To find the biaxial strain in the (010) plane at which ZrTa2Si6 (C222) has a volume per atom of 15.042 Å³ (within 0.030 Å³), I ran a series of SevenNet-l3i5 calculations in SevenNet. Please keep in mind that only -2.4, -1.6, -0.8 and 0 % can be computed. Intermediate settings are not accessible.

At 0 %, the calculation gives 15.274 Å³. At this point the result is too high. It is known that stretching a crystal usually gives it more volume, so the search moves to -1.6 %. This gives 14.983 Å³.

The target lies between the results at -1.6 % and 0 %, so the next run was at -0.8 %, between the two. It gave 15.124 Å³. The target of 15.042 Å³ falls between the results obtained at the neighbouring settings -1.6 % and -0.8 %. Neither is within the tolerance, so no setting is found. The closest result is the one for -1.6 %, namely 14.983 Å³. A linear estimate between the two points gives about -1.27 %.